Target: an elastic constant C44 of 11.4 GPa (within 2.0 GPa) among 9 crystals of three elements. Candidates are calculated one at a time with PET-OMat-S using UPET. Earlier calculations give the mean nearest-neighbour distance of each candidate, listed below.

```
candidate          mean nearest-neighbour distance (Å)
Al2TeS (R-3m)                                    2.724
Ti2CoSi (F-43m)                                  2.606
LiScTa (P6_3/mmc)                                2.731
Zr4CN3 (Pm-3m)                                   2.312
SrTi2Si2 (P-3m1)                                 2.714
Al2Co2Cu3 (R3m)                                  2.533
CuAg3Sn4 (P-3m1)                                 2.783
Pt6Si2Pb (P-6)                                   2.532
BaSc2Zr (P-6m2)                                  3.216
```

Within crystals of three elements, earlier data link a larger mean nearest-neighbour distance with a lower elastic constant C44 in most cases. This guides the choice, and the rule is not applied beyond crystals of three elements. A first calculation for LiScTa yields 23.3 GPa. Too high: the search moves to a larger mean nearest-neighbour distance, choosing CuAg3Sn4 (2.783 Å). The result is 22.5 GPa. The next candidate, BaSc2Zr, has a larger mean nearest-neighbour distance of 3.216 Å and gives 4.7 GPa. The search did not find the wanted crystal. Its mean nearest-neighbour distance should fall between 2.783 Å and 3.216 Å, going by the rule followed and the results from three runs. No candidate left untried lies in that interval. The closest result was for BaSc2Zr, with 4.7 GPa.